At which pressure does the lattice parameter a of GaCo2Sn (P4/mmm) reach 3.0325 Å, within 0.0030 Å? We answer this with PBE calculations in VASP. Runs are only possible at the settings 0, 3, 6 and 9 GPa.

The first run, at 9 GPa, gives 2.9741 Å.
Pressure usually shortens the lattice parameters. With the value so far too low, the search continues at 3 GPa, which yields 3.0096 Å.
The last two runs, joined by a straight line, point to about −0.9 GPa. The closest setting we can use is 0 GPa, giving 3.0304 Å.
That is close enough to the target of 3.0325 Å, and no further runs are needed.